Finding a chosen formation energy among crystals of space group I-4m2

Using VASP 6.6.1 with LDA, the formation energy is calculated for one of 13 crystals of space group I-4m2 after another, until one comes within 0.100 eV/atom of -2.995 eV/atom.

Earlier calculations already give the volume per atom for every candidate, as listed here.

```
candidate   volume per atom (Å³)
TiWC                       12.44
HfNbSiGeO8                 10.79
Sc2GeTe4                   27.30
ZrHfSi2O8                  10.60
Al3Sb2P                    25.62
YGeSbSe4                   25.14
Ga3As2P                    21.23
NbWO4                      10.91
Hf4CN                      15.35
AlIn6Sb7                   32.96
LiLaGa3                    18.76
WMoC                       12.00
LuTaO4                     13.69
```

In earlier results for crystals of space group I-4m2, the ones with a larger volume per atom mostly had a higher formation energy as well. This serves as a guide for the search.

First up is AlIn6Sb7, with a result of -0.083 eV/atom. Since the result is above the target, a crystal with a smaller volume per atom comes next. Hf4CN, at 15.35 Å³, gives -1.105 eV/atom. That is too high, so the next candidate has a smaller volume per atom: ZrHfSi2O8, with 10.60 Å³. It gives -3.607 eV/atom. A linear estimate based on the last two results gives a volume per atom of about 11.76 Å³. Since WMoC is nearest among those left, at 12.00 Å³, it is calculated next and gives -0.094 eV/atom. A linear estimate from the last two results points to a volume per atom of about 10.84 Å³. HfNbSiGeO8, at 10.79 Å³, is the nearest of those left, and its result is -2.957 eV/atom. So this is the crystal in question, and the search stops after five runs.